Finding the pressure at which Y3Pd4 (R-3) reaches a chosen mean nearest-neighbour distance

Using LAMMPS 22 Jul 2025 with MEAM, several runs were made to find the pressure at which Y3Pd4 (R-3) has a mean nearest-neighbour distance of 2.8267 Å, allowing a difference of 0.0010 Å. No settings other than 0, 1, 2 and 4 GPa can be used in the calculations.

At 1 GPa, the first calculation gives 2.8330 Å. At this stage the value is too high. Since pressure usually brings the atoms closer together, the search moved to 2 GPa, and the calculation there gave 2.8267 Å. This value is within the tolerance, so 2 GPa is the answer, with 2.8267 Å. In total, two runs were needed.